### Finding the strain along [001] under uniaxial stress that gives GaInN2 (P-4m2) a target minimum direct gap

Using GLLB-SC in GPAW 26.7.0, I searched for the strain along [001] under uniaxial stress that gives GaInN2 (P-4m2) a minimum direct gap of 1.10 eV, within 0.01 eV. I used structures that had been relaxed beforehand with PBEsol. My calculations cover -2.4, -1.2, 0, +1.2 and +2.4 % and nothing else.

My first run is at +1.2 % and yields 1.05 eV. As the value is too low and one run leaves the direction open, my second run is at 0 %, with 1.09 eV. That is close enough to the target of 1.10 eV, and the search ends here.